## Search for the biaxial strain in the (100) plane that gives MgZnO2 (P-4m2) the wanted minimum direct gap

At which biaxial strain in the (100) plane does the minimum direct gap of MgZnO2 (P-4m2) reach 1.72 eV, within 0.01 eV? This was determined with PBE calculations in FLEUR. At -1.2, 0, +1.2 and +2.4 %, and at no other setting, runs could be performed.

The first run, at 0 %, gives 1.91 eV. One value that is too high does not indicate how the setting should change, so +1.2 % is tried next and gives 1.82 eV. A straight line through the last two runs reaches the target at about +2.5 %. The nearest available setting is +2.4 %, which gives 1.72 eV. This lies within the tolerance, so the search ends here.